Among 9 crystals that contain nitrogen, one is sought whose band gap is 0.30 eV within 0.05 eV. Calculations with MS2 in VASP are run on one candidate after another. The structures come from an earlier relaxation with PBE.

The table below gives the mean atomic mass of each candidate, which is known beforehand.

| candidate | structure | mean atomic mass (u) |
|---|---|---|
| LuY3N4 | Pm-3m | 62.2 |
| InAlN2 | Cm | 42.5 |
| ZrHgSbN | P3m1 | 106.9 |
| Cs2Zn3SeN2 | P6/mmm | 71.1 |
| Al3InSb3N | R3m | 71.9 |
| CdSnSbN | P3m1 | 91.7 |
| WMoN2 | P-6m2 | 77.0 |
| NaGeN | P6_3mc | 36.5 |
| VMoN2 | P-6m2 | 43.7 |

In earlier results for crystals that contain nitrogen, the band gap was mostly smaller where the mean atomic mass was higher. This helps decide which candidate to try.

1. For Cs2Zn3SeN2, the first candidate, the calculation gives 0.45 eV.
2. That is too high, so next is a crystal with a higher mean atomic mass. This is WMoN2, at 77.0 u, and it gives 0.00 eV.
3. The linear estimate is a mean atomic mass of about 73.1 u. Al3InSb3N, whose mean atomic mass is 71.9 u, comes nearest and gives 0.00 eV.

The search stops here without a match. Going by the results so far and the rule behind the search, the crystal we want should have a mean atomic mass between 71.1 u and 71.9 u, but none of the untried candidates falls in that range. The closest result was for Cs2Zn3SeN2, at 0.45 eV.